The aim is a strain normal to the plane of −0.68 % for TiNbCu4 (Amm2), within 0.10 %, and the biaxial strain in the (001) plane needed for it is determined by calculation (PET-OMat-S, UPET 0.3.1). The choice of setting is confined to -1, -0.5, +0.5 and +1 %, as runs cannot be performed anywhere else.

A first run was made at −0.5 %, giving 0.55 %. With the value so far being too high, the search is moved towards +1 %, because a crystal that is stretched in a plane usually gets thinner across it. This run gives −0.99 %. A linear estimate from the last two runs places the target near +0.70 %. The closest available setting is +0.5 %, where −0.48 % was obtained. With +0.5 %, the closest result of −0.48 % is obtained, but it is not within the tolerance. The target of −0.68 % is enclosed by the results for the neighbouring settings +0.5 % and +1 %. If a straight line is drawn between these two results, the target is reached at about +0.70 %.